For Sc3InB (Pm-3m), the density depends on share of In replaced by Sn. The aim is a value of 4.34 g/cm³, within 0.01 g/cm³. The calculations are done with PBEsol in VASP. The settings at which a calculation may be performed are restricted to 0, 33.3, 66.7 and 100 %.

The first run is at 66.7 %. It gives 4.45 g/cm³.

This is too high. One run does not show which way to go. So the second run is at 0 %. It gives 4.34 g/cm³.

This is within the tolerance. The search ends here.